The target is a band gap of 0.89 eV for Si3Ge (P3m1), with a tolerance of 0.01 eV. The setting to be varied is the pressure. All runs use HSE06 in VASP. A prior relaxation with PBEsol provided the crystal structures. The choice of setting is limited. A run can be made at 0, 2, 4 and 8 GPa only.

A first calculation at 0 GPa yields 0.93 eV. The value from the first run is too high. That run used the outermost setting, so nothing lies further in that direction. We therefore turn to 4 GPa, and obtain 0.85 eV. A straight line through the two latest results suggests about 2.0 GPa. Since 2 GPa is the nearest setting, we run there. It gives 0.89 eV. That value falls within the tolerance, and the search stops here.